The question is at which pressure the change in volume per atom of MgPbF6 (P4/mmm) reaches -4.4 %, within 0.3 %. Calculations with PBEsol in GPAW answer it. Only the settings 1.5, 3, 4.5 and 6 GPa are available for runs.

At 4.5 GPa the result is -6.2 %. The value is too low. One run gives no direction. The second run, at 1.5 GPa, yields -2.3 %.

A straight line through the two latest points reaches the target at roughly 3.1 GPa. The setting 3 GPa comes closest. The run there gives -4.4 %. The result matches the target of -4.4 % within the tolerance. The search stops after three runs.